# Search over biaxial strain in the (0001) plane for a target strain normal to the plane of Na2TaNbO6 (R3)

At which biaxial strain in the (0001) plane does Na2TaNbO6 (R3) reach a strain normal to the plane of 1.131 %, within 0.200 %? This is determined by calculations with PBE in CP2K. The data set contains runs at -3, -1.5, +1.5 and +3 % and at no other settings.

The first run, at +1.5 %, gives -0.798 %. Value so far: too low. Physically, a crystal that is stretched in a plane usually gets thinner across it. The search therefore moves to -3 %, with the result 2.284 %. A straight line through the last two runs reaches the target at about -1.3 %. The nearest available setting is -1.5 %, which gives 1.081 %. This value meets the target within the tolerance, and the search is finished after three runs.